## Setting the product of resistivity and mean free path of TiB2 (P6/mmm) with the biaxial strain in the (0001) plane: a worked example

Our task concerns TiB2 (P6/mmm). We look for the biaxial strain in the (0001) plane at which its product of resistivity and mean free path is 22.0 ×10⁻¹⁶ Ω m², within 0.1 ×10⁻¹⁶ Ω m². The calculations use r2SCAN and run in the unnamed plane-wave code. Only the following settings can be chosen for a run: -1, 0, +1 and +2 %.

Our starting point is +2 %. There the calculation gives 26.6 ×10⁻¹⁶ Ω m². The first run sat at one end of the range of settings, and its result came out too high. That leaves settings on one side only. The next run, at +1 %, gives 23.9 ×10⁻¹⁶ Ω m². A linear estimate from the last two runs points to about +0.3 %. We cannot use that exact value. The closest setting is 0 %, and it gives 22.3 ×10⁻¹⁶ Ω m². The last step went the right way. It did not go far enough. So we continue to -1 %, which gives 22.0 ×10⁻¹⁶ Ω m². The result is close enough to the target of 22.0 ×10⁻¹⁶ Ω m². We can stop the search now.

The table below lists every run described above, in the order in which it was made.

```
strain (%)	resistivity × mean free path (×10⁻¹⁶ Ω m²)
2	26.6
1	23.9
0	22.3
-1	22.0
```